Finding the strain along [010] under uniaxial stress that gives Si5Ge (C2/m) a chosen transverse strain

The aim is to find the strain along [010] under uniaxial stress giving Si5Ge (C2/m) a transverse strain of −0.26 %, accurate to 0.05 %. Each run is a Tersoff calculation in LAMMPS. The runs are restricted to -2, -1, +1 and +2 %. No other settings can be used.

We start at −2 %, which gives 0.52 %.

As a crystal that is stretched in one direction usually shrinks across it, and the result so far is too high, +1 % is tried next. It yields −0.25 %.

That is close enough to the target of −0.26 %, and the search stops after two runs.